SrZrCo2O6 (P4/mmm): density against pressure

We search for the pressure that brings the density of SrZrCo2O6 (P4/mmm) to 6.64 g/cm³. The tolerance is 0.02 g/cm³. All runs use PET-MAD-S 1.6 in UPET. Runs are possible only at 0, 3, 6, 9 and 12 GPa.

The first run, at 0 GPa, gives 6.46 g/cm³.

The current value is too low. The next setting follows from physics, because pressure raises the density. We choose 3 GPa. It yields 6.55 g/cm³.

The last two runs, joined by a straight line, hit the target near 6.0 GPa. The closest available setting is 6 GPa, which gives 6.63 g/cm³.

The tolerance is met, so the search ends. It took three runs in total.